The Young's modulus across crystals that contain titanium and how to locate a target value

Using UPET with PET-OMat-S, we calculate the Young's modulus of one candidate at a time until one of the 11 crystals that contain titanium comes within 10 GPa of 297 GPa.

Earlier calculations provide the formation energy for all candidates, listed here.

\begin{tabular}{lrr}
\hline
candidate & structure & formation energy (eV/atom) \\
\hline
TiMnCo4Sn2 & P4/nmm & -0.2495 \\
TiTaMo & Imma & -0.0576 \\
TiCoSn & P6\_3/mmc & -0.3157 \\
MgTiIn2S6 & R3 & -0.8779 \\
TiAl2GaSb2As2 & P-4m2 & -0.1987 \\
Ti4TaNb2Al9 & Pmmm & -0.3408 \\
TiMo2 & I4/mmm & -0.1459 \\
TiRh2W & P4/mmm & -0.4050 \\
Ti3Mo2N5 & R-3m & -1.1458 \\
Li4Zr3Ti & I4mm & 0.0968 \\
ZrTiTaN3 & P3m1 & -1.5050 \\
\hline
\end{tabular}

Among crystals that contain titanium, a higher formation energy has mostly gone with a lower Young's modulus in earlier results. This tells us where to look first.

1. We begin with Ti4TaNb2Al9, which gives 135 GPa.
2. Too low. We therefore choose Ti3Mo2N5, with a lower formation energy of -1.1458 eV/atom, and obtain 298 GPa.

This result agrees with 297 GPa within the tolerance, and the search ends with this crystal after two runs.